I want the volume per atom of W3MoSe4S4 (Pm) to come to 21.5 Å³, within 0.1 Å³, and I search for the share of Se replaced by Te that achieves this with r2SCAN+D3(BJ) calculations in VASP. I can only run the calculations at 0, 25, 50, 75 and 100 %, so the answer must be picked from these settings.

Starting at 50 %, I obtain 20.5 Å³. The value is below the target. With a single run I cannot tell the direction, so I try 0 % next and get 19.2 Å³. According to a linear estimate from the last two runs, about 88 % should hit the target. The nearest available choice is 100 %. It yields 21.7 Å³. Since 50 % and 100 % bracket the target, my next run is at 75 %, in between. It yields 21.1 Å³. The search ends without a match. The target of 21.5 Å³ lies between the results for 75 % and 100 %, which are neighbours, yet both miss the tolerance. I report 100 % as the closest, with 21.7 Å³. Interpolating linearly between the two gives about 92 %.

The following table gathers the runs described above, listed in the order I ran them.

| share replaced (%) | volume per atom (Å³) |
|---|---|
| 50 | 20.5 |
| 0 | 19.2 |
| 100 | 21.7 |
| 75 | 21.1 |